At which share of As replaced by Sb does the lattice parameter a of Ga4As3P (P-43m) come to 5.60 Å, within 0.02 Å? I answered this with r2SCAN calculations in VASP 6.6.1. The settings are limited to 0, 33.3, 66.7 and 100 %, so any run has to use one of them.

At 66.7 %, the first run gave 5.85 Å. The result lies above the target, but one run says nothing about the direction, so I added a run at 0 %. That gave 5.61 Å. Since this lies within the tolerance, no further runs were needed. The search took two runs in total.